# Setting the volume per atom of Fe3PdN (Pm-3m) by biaxial strain in the (001) plane

We need the biaxial strain in the (001) plane that brings the volume per atom of Fe3PdN (Pm-3m) to 11.096 Å³, within 0.040 Å³. Runs are made with PBEsol in VASP. Runs are possible at -1.5, 0, +1.5 and +3 % only.

First run, at 0 %: 10.969 Å³.

The value so far is too low. Since stretching a crystal usually gives it more volume, the next setting is +1.5 %. It gives 11.178 Å³.

No available setting hits the target. 11.096 Å³ lies between the results of the adjacent settings 0 % and +1.5 %, and both are outside the tolerance. The nearer one is +1.5 %, at 11.178 Å³. A linear estimate places the target at about +0.9 %.